Searching crystals that contain antimony for a given effective hole mass

Calculations with r2SCAN in VASP are run on 12 crystals that contain antimony in turn. The aim is an effective hole mass of 0.951 mₑ. The tolerance is 0.070 mₑ. The table below gives the known band gap of each candidate. The values are taken from earlier calculations.

<table>
<tr><th>candidate</th><th>band gap (eV)</th></tr>
<tr><td>Al8In2SbAs4P5 (Cm)</td><td>1.084</td></tr>
<tr><td>Na3SbO4 (P-43n)</td><td>2.987</td></tr>
<tr><td>Al2Ga2Sb3P (Cmm2)</td><td>0.476</td></tr>
<tr><td>TaBi2SbO8 (P2/c)</td><td>2.936</td></tr>
<tr><td>AlSbO3 (cubic perovskite)</td><td>1.442</td></tr>
<tr><td>GaB2SbAs2 (I-4m2)</td><td>0.383</td></tr>
<tr><td>Al2In3Sb5 (C2)</td><td>0.790</td></tr>
<tr><td>Al5Ga3Sb7As (P1)</td><td>0.655</td></tr>
<tr><td>SrSbH (R3m)</td><td>0.612</td></tr>
<tr><td>CuAgSb2S4 (Pmn2_1)</td><td>0.962</td></tr>
<tr><td>RbLi2Sb (Heusler)</td><td>1.616</td></tr>
<tr><td>YSbO4 (I4_1/amd)</td><td>3.089</td></tr>
</table>

The choice of candidates is guided by earlier results for crystals that contain antimony. In these, the effective hole mass is mostly larger when the band gap is larger.

The first candidate is RbLi2Sb. Its effective hole mass comes out as 0.267 mₑ. The result lies below the target. The search moves to a larger band gap. The next candidate is TaBi2SbO8, with 2.936 eV. It yields 0.950 mₑ. The target of 0.951 mₑ is met by this crystal. The search stops after two runs.